Searching among crystals that contain bismuth for a chosen density

We want to find, among 11 crystals that contain bismuth, one whose density is 8.4 g/cm³ to within 0.1 g/cm³. Each candidate is calculated in turn with r2SCAN+rVV10 in VASP.

Below we list the mean atomic mass of all candidates, which is already known.

```
candidate  structure  mean atomic mass (u)
VBiC2         P6_3mc                 70.99
BaPbBi2       P4/mmm                190.62
BiTeCl        P6_3mc                124.01
Al2GaBi3        Imm2                125.10
GeBi2P2I2       R-3m                115.19
InBiSb      P6_3/mmc                148.52
AlBBiAs         P3m1                 80.42
TlBiSe2         R-3m                142.83
CoBiS3          C2/m                 72.82
SnBiSbTe4       C2/m                137.12
Ca3BiAs        Pm-3m                 80.83
```

The choice is guided by a trend seen in earlier results for crystals that contain bismuth: a higher mean atomic mass mostly comes with a higher density.

We begin with Al2GaBi3, which gives 6.5 g/cm³. This is too low, so we turn to a crystal with a higher mean atomic mass: BaPbBi2, with 190.62 u. It gives 9.5 g/cm³. Since the result is too high, we move to InBiSb, whose mean atomic mass of 148.52 u is lower. Its result is 8.5 g/cm³. This is the crystal that was sought, so the search ends here.